We looked for the strain along [100] under uniaxial stress that brings the uniaxial stress of BaSrTa2O6 (P4/mmm) to -2.5 GPa, with a tolerance of 0.4 GPa, using PBE in CP2K. Our choice was restricted to the settings we could actually run, which were -1.6, -0.8, +0.8 and +1.6 %.

The first run, at +0.8 %, gives 2.1 GPa. Our current value is too high. From physics we expect that more stretching needs more tensile stress. Following that, we chose -0.8 %, and it gave -2.3 GPa. That lies within the tolerance of the target, so no more runs are needed.